CaZn2O3 (P3m1): finding the right pressure for a target lattice parameter c

So for CaZn2O3 (P3m1), we're looking for the pressure where the lattice parameter c comes out at 8.06 Å, within 0.01 Å. The runs are LDA, done in GPAW 26.7.0. We can't pick any setting we like. We can run at 0, 3, 6 and 12 GPa, and only there.

Let's begin at 0 GPa. We get 8.16 Å. Right now we are too high. Here is the physics: pressure usually shortens the lattice parameters. That points to 6 GPa. The result is 8.06 Å. That is within the tolerance. We stop here.